We look for the strain along [100] under uniaxial stress that brings the transverse strain of Si3SnC4 (Amm2) to 0.28 %, allowing a tolerance of 0.03 %. The calculations use r2SCAN in VASP 6.6.1. Calculations are available only at -1.6, -0.8, +0.8 and +1.6 %, so the answer has to be one of these settings.

The search opens with a run at +0.8 %, which gives -0.14 %. The value so far is too low. Since a crystal that is stretched in one direction usually shrinks across it, the next setting to try is -0.8 %, which gives 0.14 %. A straight line through the last two runs reaches the target at about -1.60 %. The nearest available setting is -1.6 %, which gives 0.27 %. Since this is within the tolerance of the target value, the search is complete after three runs.